Target electron affinity for YH2Cl (P6/mmm): search over thickness of a film with (11-20) faces

The aim is to find the thickness of a film with (11-20) faces at which the electron affinity of YH2Cl (P6/mmm) reaches 3.185 eV, within 0.020 eV. This is determined by calculations with HSE06 in Quantum ESPRESSO 7.5. The crystal structures had been relaxed beforehand with r2SCAN. Calculations are available only at the following settings: 3.8, 7.6, 11.4 and 15.2 Å.

The search starts at 7.6 Å, with a result of 2.920 eV. The result falls short of the target. To establish the direction, a second run is made at 11.4 Å. It gives 3.073 eV. Not far enough yet, though in the right direction. At 15.2 Å, further along, the result is 3.191 eV. The result agrees with the target of 3.185 eV within the tolerance, so no further runs were made.

For reference, the runs are tabulated below in the order in which they were made.

| thickness (Å) | electron affinity (eV) |
|---|---|
| 7.6 | 2.920 |
| 11.4 | 3.073 |
| 15.2 | 3.191 |